We look for the strain along [0001] under uniaxial stress at which W2MoSe2S4 (P3m1) has a transverse strain of -0.050 %, within 0.010 %. The runs use PET-OMat-S+D3(BJ) in UPET 0.3.1. Only the following settings are available for calculation: -2, -1, +1 and +2 %.

First run: +2 %, result -0.097 %. The value so far is too low. Since a crystal that is stretched in one direction usually shrinks across it, the next run uses -1 %. It gives 0.056 %. Fitting a straight line to the last two runs gives roughly +1.1 %. The closest setting is +1 %, where the value is -0.055 %. The tolerance is met, so no further run is needed.